# Screening of crystals that contain nitrogen for a specified band gap

The question is which of 11 crystals that contain nitrogen has a band gap of 1.76 eV, within 0.10 eV. The band gap is calculated with LDA in SIESTA 5.4.2, one candidate at a time. Before the calculations, the structures were relaxed with PBE. The mean atomic mass of each candidate is already known and is listed in the following table.

```json
[
  {"candidate": "Sc3In2N5 (I4/mmm)", "mean atomic mass (u)": 43.45},
  {"candidate": "AlGaInBN4 (Pm)", "mean atomic mass (u)": 34.80},
  {"candidate": "Si3N4 (P31c)", "mean atomic mass (u)": 20.04},
  {"candidate": "TaAlN2 (P-3m1)", "mean atomic mass (u)": 58.99},
  {"candidate": "LiZnN (P4_2/mmc)", "mean atomic mass (u)": 28.78},
  {"candidate": "Sc3InN4 (R-3m)", "mean atomic mass (u)": 38.21},
  {"candidate": "VBiN2F2 (Cmmm)", "mean atomic mass (u)": 54.32},
  {"candidate": "YScAl2N4 (Pmm2)", "mean atomic mass (u)": 30.48},
  {"candidate": "TaMoN (P4/nmm)", "mean atomic mass (u)": 96.97},
  {"candidate": "ZnIn6SiN8 (P3m1)", "mean atomic mass (u)": 55.90},
  {"candidate": "ScAlGaN3 (P3m1)", "mean atomic mass (u)": 30.61}
]
```

In earlier results for crystals that contain nitrogen, the band gap mostly falls as the mean atomic mass rises, and this relation guided which candidate came next.

For ScAlGaN3, the first crystal calculated, the band gap is 2.62 eV. The result lies above the target, and the search moves to a higher mean atomic mass. For Sc3In2N5 (43.45 u) the calculation yields 0.42 eV. From the last two results, a linear estimate points to a mean atomic mass of about 35.63 u. Among the crystals not yet calculated, AlGaInBN4 lies nearest, at 34.80 u, and gives 1.54 eV. The search ended without a match. Taken together, the results and the rule that guided the search place the sought crystal at a mean atomic mass between 30.61 u and 34.80 u, yet none of the remaining candidates falls within that interval. The closest value obtained was that of AlGaInBN4, at 1.54 eV.